## Selection of crystals that contain bromine by density

Calculations with PBE in VASP 6.6.1 are made, one candidate after another, to find which of 9 crystals that contain bromine reaches a density of 3.5 g/cm³ within 0.2 g/cm³.

The following table gives the mean atomic mass of every candidate, which is available beforehand:

<table>
<tr><th>candidate</th><th>structure</th><th>mean atomic mass (u)</th></tr>
<tr><td>MoBr3</td><td>Fmmm</td><td>83.9</td></tr>
<tr><td>TiBr3</td><td>R-3m</td><td>71.9</td></tr>
<tr><td>Pd2Br</td><td>Pnnm</td><td>97.6</td></tr>
<tr><td>HoHgBr4</td><td>F-43m</td><td>114.2</td></tr>
<tr><td>Hg3PdBr3Cl2</td><td>P4/mmm</td><td>113.2</td></tr>
<tr><td>SrBr3</td><td>Fm-3m</td><td>81.8</td></tr>
<tr><td>CsCrBr3</td><td>cubic perovskite</td><td>84.9</td></tr>
<tr><td>ReBr2</td><td>fluorite</td><td>115.3</td></tr>
<tr><td>Si2Br</td><td>P6/mmm</td><td>45.4</td></tr>
</table>

Within crystals that contain bromine, earlier calculations show that a higher density mostly accompanies a higher mean atomic mass. Candidates are chosen with this in mind.

Starting with Pd2Br, one obtains a density of 8.3 g/cm³. Since the value is too high, Si2Br is calculated next, its mean atomic mass (45.4 u) being lower. The result is 3.3 g/cm³. This crystal therefore meets the requirement, and the search ends.